Sought among 9 crystals that contain aluminium: an effective electron mass of 0.413 mₑ, within 0.020 mₑ. Candidates are calculated one at a time with LDA (VWN) in FLEUR. Structures were relaxed beforehand with PBE. Known minimum direct gaps of the candidates, taken from earlier calculations, are listed below.

```
candidate,minimum direct gap (eV)
Al4SbAs3 (P-43m),0.641
LiAlO2 (R-3m),6.245
ScAlAs2 (P3m1),1.540
YAlN2 (P4/mmm),0.330
AlInP2 (P-4m2),1.364
AlGa2As3 (Imm2),0.459
YAlGaN3 (P3m1),1.491
YAlInN3 (P3m1),1.872
BaAlSiH (P3m1),1.137
```

Previous results for crystals that contain aluminium mostly pair a larger minimum direct gap with a larger effective electron mass, and candidates are chosen accordingly.

For YAlGaN3, the first candidate, effective electron mass is 0.376 mₑ.

Since the result falls short, the next pick has a larger minimum direct gap: YAlInN3 at 1.872 eV, yielding 0.415 mₑ.

Match found after two runs: this crystal meets 0.413 mₑ within tolerance.